The task is to find the share of Ge replaced by Si giving Ba2MgInGe2 (Pmm2) a density of 4.38 g/cm³, to within 0.04 g/cm³. Runs are done with PBEsol in the unnamed plane-wave code. The available settings are limited to 0, 25, 50, 75 and 100 %.

At 0 %, the first run gives 5.11 g/cm³. Since the first run, at an extreme setting, came out too high, settings on only one side are left. Next: 25 %, giving 4.93 g/cm³. The change went the right way but not far enough. Moving on to 50 % gives 4.76 g/cm³.

Still short of the target after a step in the right direction. The next run, at 75 %, gives 4.57 g/cm³. The step helped but fell short, so we go further, to 100 %, which gives 4.40 g/cm³. The result meets the target of 4.38 g/cm³ within tolerance, and the search is complete.